# Search for a specific defect formation energy among magnesium vacancies

The question is which of 8 magnesium vacancies has a defect formation energy of 7.23 eV, within 0.20 eV. The defect formation energy was calculated for one candidate at a time, with MACE-MPA-0 in MACE 0.3.16.

Earlier calculations provide the outward shift of the neighbours for every candidate, as shown in the following table.

```
candidate,crystal structure,defect,mean outward shift of neighbours (Å)
MgGeN2,P3m1,"Mg vacancy, cell of 35 atoms",-0.022
MgSiO3,Pnma,"Mg vacancy, cell of 39 atoms",0.066
MgAlAg2,Heusler,"Mg vacancy, cell of 31 atoms",-0.159
YbMg2Bi2,P-3m1,"Mg vacancy, −1.2% biaxial strain in the (0001) plane, cell of 29 atoms",-0.122
Mg4SiGeO8,P3m1,"Mg vacancy (site 1 of 2), cell of 27 atoms",0.133
MgZn3TeS3,P3m1,"Mg vacancy, cell of 31 atoms",-0.044
Mg2ZnO3,C2/m,"Mg vacancy (site 1 of 3), cell of 35 atoms",0.149
Mg,R-3m,"Mg vacancy (site 1 of 2), cell of 26 atoms",-0.017
```

The choice of the next candidate is guided by earlier results for magnesium vacancies, in which a larger outward shift of the neighbours mostly coincided with a higher defect formation energy. For the first candidate, the Mg vacancy in YbMg2Bi2, the defect formation energy comes out as 1.37 eV. Since the result is below the target, I chose a crystal with a larger outward shift of the neighbours, namely the Mg vacancy in Mg4SiGeO8 (0.133 Å), which gave 7.36 eV. That matches the target of 7.23 eV, so this crystal is the one looked for.